## Choice of the strain along [100] under uniaxial stress for a given uniaxial stress of Si5GeSn2 (Cm)

Calculations with PBE in CP2K are used to find at which strain along [100] under uniaxial stress the uniaxial stress of Si5GeSn2 (Cm) comes to -2.169 GPa, within 0.200 GPa. The available settings are -2, -1, +1 and +2 %. No other settings can be run.

We start at +2 %. The result is 1.960 GPa. So far the value is too high. We know that more stretching needs more tensile stress. The search therefore moves to +1 % and obtains 1.043 GPa. A straight line through the last two runs reaches the target at about -2.5 %. The nearest available setting is -2 %. It gives -2.207 GPa. The target is met within the tolerance, and the search is complete.